Using VASP with r2SCAN, we change the share of O replaced by S for HfSnO4 (P-42_1m) until its lattice parameter a lies within 0.06 Å of 4.82 Å. Calculations are limited to the settings 0, 25, 62.5, 75 and 100 %.

We start at 25 % and obtain 5.19 Å. The value is too high, and with only one run the direction is open, so a second run is made at 75 %. Result: 5.87 Å.

That moved away from the target. We switch to the other side, 0 %, and get 4.79 Å. That meets the target 4.82 Å within the tolerance. Search complete after three runs. For exactly 4.82 Å, interpolation between the runs suggests about 1.9 %.